Goal: among 13 crystals of space group Pm, find one whose lattice parameter b is 4.42 Å within 0.02 Å. Calculations use Stillinger-Weber in LAMMPS 22 Jul 2025, one crystal at a time.

Known values of the mean atomic mass for the candidates:

<table>
<tr><th>candidate</th><th>mean atomic mass (u)</th></tr>
<tr><td>Zn4CdHgS6</td><td>63.91</td></tr>
<tr><td>Cd4Se3S</td><td>89.83</td></tr>
<tr><td>Zn2CdHgSe3S</td><td>89.09</td></tr>
<tr><td>Zn3CdS4</td><td>54.60</td></tr>
<tr><td>Hg4TeSe2S</td><td>140.00</td></tr>
<tr><td>Zn4Te2SeS</td><td>78.47</td></tr>
<tr><td>Cd4SeS3</td><td>78.10</td></tr>
<tr><td>Zn2Cd2Se3S</td><td>78.07</td></tr>
<tr><td>Cd3HgTe2Se2</td><td>118.87</td></tr>
<tr><td>Zn3Cd3Te4Se2</td><td>100.14</td></tr>
<tr><td>Zn2CdHgTe2Se2</td><td>107.11</td></tr>
<tr><td>Zn3Hg2TeSe2S2</td><td>94.70</td></tr>
<tr><td>Cd6TeSe3S2</td><td>91.92</td></tr>
</table>

Among crystals of space group Pm, mean atomic mass and lattice parameter b mostly rise together: a higher mean atomic mass tends to mean a larger lattice parameter b. This guides our choice.

The first candidate is Zn3CdS4. Its lattice parameter b comes out as 3.93 Å. Below target. Cd3HgTe2Se2 has a higher mean atomic mass, 118.87 u, and gives 4.42 Å. That is the crystal we were after. The search ends.